### Choice of the share of Ni replaced by Pd for a prescribed volume per atom of Ni3Sn4 (C2/m)

Calculations with MACE-MPA-0 (MACE) are used to find the share of Ni replaced by Pd that brings the volume per atom of Ni3Sn4 (C2/m) to 20.767 Å³, within 0.100 Å³. Calculations are available only at the following settings: 0, 33.3, 66.7, 83.3 and 100 %.

The search starts at 66.7 %, giving 20.311 Å³.

The value falls short of the target, and the direction of change is not yet known. A run at 0 % gives 18.307 Å³.

From a straight line through the last two runs, the target lies at about 82 %. The run at 83.3 %, the closest available setting, gives 20.755 Å³.

As this is within tolerance of the target value, no further runs are needed.